The question here is which of 11 crystals of space group Pmm2 has a transverse speed of sound of 4.8 km/s, within 0.1 km/s. The transverse speed of sound is calculated with PET-MAD-S 1.6 in UPET 0.3.1, one candidate at a time.

For each candidate, the mean nearest-neighbour distance from earlier calculations is as follows.

| candidate | mean nearest-neighbour distance (Å) |
|---|---|
| TaRuP2 | 2.46 |
| Nb4CN3 | 2.20 |
| Ti3Mo5N8 | 2.13 |
| GaInBiAs | 2.62 |
| Ca2Li2AsP | 2.65 |
| Al4As3P | 2.42 |
| Al2B4AsP5 | 2.07 |
| Ga4As3P | 2.41 |
| Al2CuAg | 2.67 |
| HfTiWMoSi4 | 2.61 |
| In4As3P | 2.60 |

Among crystals of space group Pmm2, a larger mean nearest-neighbour distance has mostly gone with a lower transverse speed of sound in earlier results. We use this to pick the next candidate.

Starting with Al2CuAg, we obtain 2.6 km/s. Since the value falls short of the target, Nb4CN3 was taken next because of its smaller mean nearest-neighbour distance of 2.20 Å. The result is 4.8 km/s. So this is the crystal that was looked for, and no further candidates need to be checked.